We want to find the biaxial strain in the (001) plane at which Ge2N2O (Cmc2_1) has a volume per atom of 14.21 Å³, give or take 0.02 Å³. To find it, we run PBE in CP2K 2026.2. The set of possible runs is limited to -0.5, 0, +0.5 and +1 %.

The first run, at 0 %, gives 14.36 Å³. The current value is too high. It is known that stretching a crystal usually gives it more volume. Following that, the next setting is −0.5 %, with a result of 14.22 Å³. At −0.5 %, with 14.22 Å³, we're within the tolerance, and we can stop after two runs.